## Finding the biaxial strain in the (001) plane that gives Ga2AsN (Cm) a target in-plane stress

We look for the biaxial strain in the (001) plane at which Ga2AsN (Cm) has an in-plane stress of 1.64 GPa, within 0.20 GPa, and run PBEsol calculations in VASP to find it. Runs exist only at the following settings: -1, -0.5, +0.5 and +1 %.

The first run, at +0.5 %, gives 0.82 GPa. So far the result is too low. Because more stretching needs more tensile stress, the next run uses +1 % and obtains 1.61 GPa. The target, 1.64 GPa, is reached within the tolerance, and the search stops.